I had 11 films that contain mercury and wanted one with an ionisation energy of 5.29 eV, give or take 0.03 eV. Using HSEsol in VASP, I calculated the ionisation energy for one candidate after another. The structures themselves come from an earlier relaxation with PBEsol.

For each candidate, the band gap is known from earlier calculations. Here are the values.

| candidate | crystal structure | film | band gap (eV) |
|---|---|---|---|
| Hg2TeSe(110) | Pmc2_1 | 7.8 Å | 1.2 |
| Hg2SeS(11-20) | P3m1 | 8.5 Å | 1.6 |
| Zn3Hg3Se4S2(100) | – | 11 Å, S at the surface | 1.8 |
| Zn2Hg2TeS3(11-20) | – | 8 Å, Te at the surface | 2.3 |
| Zn2Hg2SeS3(11-20) | – | 8 Å, Se at the surface | 2.3 |
| HgTe(110) | zinc blende | 14.0 Å | 0.8 |
| ZnHgSeS(11-20) | P3m1 | 4.0 Å | 3.1 |
| CdHg2Te3(11-20) | P3m1 | 9.2 Å | 1.5 |
| Cd2HgSeS2(11-20) | P3m1 | 4.2 Å | 2.6 |
| MgHgTeSe(11-20) | P3m1 | 8.9 Å | 2.0 |
| CdHgTeSe(11-20) | R3m | 8.9 Å | 1.7 |

In earlier results for films that contain mercury, a larger band gap is mostly paired with a higher ionisation energy. I used that pattern to decide which candidate to try.

I began with Zn3Hg3Se4S2(100) and got 6.25 eV. The value is too high, so the next candidate has a smaller band gap: HgTe(110), at 0.8 eV, giving 5.30 eV. With this, the search is over: this crystal is the one I was after.